### Locating a target density among crystals that contain cadmium

To find a crystal among 15 crystals that contain cadmium whose density is 6.5 g/cm³, within 0.1 g/cm³, we run r2SCAN calculations in VASP for one candidate at a time.

For each candidate, the mean atomic mass is known in advance, as listed here.

| candidate | mean atomic mass (u) |
|---|---|
| ZnCd2Hg3Te3Se3 (Cm) | 125.97 |
| MgZnCd2Se4 (Cm) | 78.80 |
| CaZnCd2O4 (P-42m) | 49.28 |
| Li2CdAg (F-43m) | 58.54 |
| Cd4HgTeSe4 (Cm) | 109.37 |
| Li2CdPb (Heusler) | 83.37 |
| CdZnS2 (I-42d) | 60.48 |
| CdAs2 (I4_122) | 87.42 |
| CdAsP (I2_12_12_1) | 72.77 |
| LiCdSb (P6_3mc) | 80.37 |
| ZnCd2Hg3Te6 (P1) | 138.13 |
| BeCd2SeS2 (P3m1) | 62.82 |
| CdPbAs2 (Aem2) | 117.36 |
| Zn2Cd2TeSeS2 (Pm) | 78.28 |
| CdZnS2 (P6_3mc) | 60.48 |

In earlier results for crystals that contain cadmium, the mean atomic mass and the density mostly rise together, those with a higher mean atomic mass having a higher density. We follow this trend in choosing.

The first candidate is Li2CdAg, and its density comes out as 5.6 g/cm³. This is too low, so we turn to a crystal with a higher mean atomic mass: CdAs2, with 87.42 u. It gives 5.7 g/cm³. The value lies below the target, so the next candidate should have a higher mean atomic mass. We choose Cd4HgTeSe4 (109.37 u) and obtain 6.0 g/cm³. Being below the target, this points to a higher mean atomic mass, so we try ZnCd2Hg3Te3Se3 at 125.97 u. It yields 6.7 g/cm³. From a linear estimate based on the last two candidates, a mean atomic mass of about 121.23 u should meet the target. The nearest remaining crystal is CdPbAs2, with 117.36 u, and its result is 6.5 g/cm³. That settles the search: this crystal is the one that was looked for.